# The bulk modulus of crystals of three elements: a screening for a target value

The search covers 11 crystals of three elements. The target is a bulk modulus of 169.0 GPa with a tolerance of 5.0 GPa, and each candidate is calculated singly with PET-OMat-S in UPET 0.3.1.

For each candidate, earlier calculations provide the mean nearest-neighbour distance. They are summarised below.

```
candidate          mean nearest-neighbour distance (Å)
Co2RhIr (Cm)                                      2.55
AlCo3Ni4 (P2/m)                                   2.45
Mn2CoNi (P4/mmm)                                  2.49
LiIn2Rh (Heusler)                                 2.83
TaCo2Ni (Pmm2)                                    2.47
Al2NiRu (P4/mmm)                                  2.56
LiMgSb (P6_3mc)                                   2.86
GePb3S4 (P4/mmm)                                  2.84
TiAlB4 (Pmmm)                                     1.95
Fe3NiO4 (Pm-3m)                                   2.18
Mn4Ga5Ni (P4/mmm)                                 2.60
```

For crystals of three elements, the bulk modulus has mostly decreased as the mean nearest-neighbour distance increased in earlier results. The choice of the next candidate follows this pattern. The calculation begins with Mn4Ga5Ni and yields 103.8 GPa. The target lies above this value. The next crystal should have a smaller mean nearest-neighbour distance, and AlCo3Ni4, at 2.45 Å, is chosen. Its result is 178.7 GPa. A linear estimate based on the two most recent results suggests a mean nearest-neighbour distance of about 2.47 Å. The nearest remaining crystal is TaCo2Ni, whose mean nearest-neighbour distance is 2.47 Å. It gives 187.8 GPa. The result for TaCo2Ni moved away from the target, against the rule of thumb. The mean nearest-neighbour distance is therefore not all that counts. The search goes on. Since the result is too high, a candidate with a larger mean nearest-neighbour distance is chosen. Al2NiRu has a mean nearest-neighbour distance of 2.56 Å and gives 170.4 GPa. This crystal is therefore the one sought, and the search ends.